# Search among aluminium-doped crystals that contain lead for a set change in volume per atom

This memo tracks a search over 9 aluminium-doped crystals that contain lead. Target change in volume per atom: -2.89 %, within 0.20 %. Runs use MACE-MPA-0 in MACE, one crystal at a time. Distance to the site's neighbours for each candidate, known from earlier calculations:

| candidate | crystal structure | defect | mean distance to neighbours (Å) |
|---|---|---|---|
| CaPbF4 | R-3m | Al-doped, −1% biaxial strain in the (0001) plane, cell of 24 atoms | 2.2467 |
| Ge7Pb | P3m1 | Al-doped, cell of 32 atoms | 2.5067 |
| Li2GePbS4 | I-42m | Al-doped, cell of 32 atoms | 2.2562 |
| Nb4Co4Sn3Pb | P-43m | Al-doped, cell of 24 atoms | 2.5409 |
| Re2PbO6 | R-3m | Al-doped, cell of 27 atoms | 1.9206 |
| Si5Pb | P3m1 | Al-doped, cell of 24 atoms | 2.4384 |
| La2PbS4 | I-42d | Al-doped, cell of 28 atoms | 2.9669 |
| Nb3Pb | Pm-3n | Al-doped, cell of 32 atoms | 2.8758 |
| MgPb2SeS2 | Immm | Al-doped, cell of 30 atoms | 2.5837 |

Earlier results on aluminium-doped crystals that contain lead are used here. In that group, the change in volume per atom is mostly larger where the distance to the site's neighbours is larger. Run 1 is Al-doped Li2GePbS4. The change in volume per atom comes out at 1.31 %. The result is above target. We move to a smaller distance to the site's neighbours and pick Al-doped Re2PbO6 (1.9206 Å). Result: -2.83 %. This crystal fits the target -2.89 %. The search ends here, after two runs.